We screen 10 crystals of space group C2/m for a minimum direct gap of 1.001 eV, allowing 0.100 eV, with sequential HISS calculations in the unnamed plane-wave code.

The following table collects the volume per atom of each candidate as obtained in earlier calculations.

```
candidate   volume per atom (Å³)
Y2C3N6                     12.61
SnPb3Te4                   33.72
Nb2O5                      13.71
SnPb3S4                    25.86
AlGa2Ag3O6                 11.53
Y2Sc2InN5                  12.76
AlGa2Au3O6                 11.57
SnPb3Se4                   28.61
AlGa2Cu3O6                 10.49
Sc2Ga2InN5                 10.63
```

The choice of candidates follows a trend seen in earlier results for crystals of space group C2/m. In these, a larger volume per atom usually comes with a smaller minimum direct gap. For Nb2O5, the first candidate, the calculation gives 5.325 eV. The value exceeds the target. We therefore choose SnPb3Te4, whose volume per atom is larger at 33.72 Å³, and obtain 0.957 eV. The crystal thus meets the target of 1.001 eV, and no further candidate is needed.